The volume per atom of NbPd3 (I4/mmm) depends on the biaxial strain in the (100) plane. The aim is a value of 15.488 Å³, within 0.020 Å³. The runs use PET-OMat-S in UPET. Calculations are available only at -1.6, -0.8, 0, +0.8 and +1.6 %.

At +0.8 %, the first run gives 15.746 Å³. A result that is too high calls for a change of setting. The change is chosen because stretching a crystal usually gives it more volume. -0.8 % is taken next. It yields 15.572 Å³. A linear estimate gives about -1.57 %. The run is made at -1.6 %, as close as the settings allow. The result is 15.477 Å³. The tolerance is met. The search took three runs in total.